For Zn3CdHg2O6 (Cm), the biaxial strain in the (100) plane is sought at which the density equals 8.038 g/cm³ to within 0.020 g/cm³. The runs were made in CP2K with LDA. For this question, results can be obtained at -3, -1.5, 0, +1.5 and +3 % only.

A first run was made at 0 %, giving 8.150 g/cm³.

The value obtained so far is too high. Since stretching a crystal usually lowers its density, the next run is made with +3 %, which gives 7.952 g/cm³.

According to a straight line through the last two points, the target lies at about +1.7 %. A run at the nearest setting, +1.5 %, yielded 8.047 g/cm³.

The tolerance is met, so the search is ended here.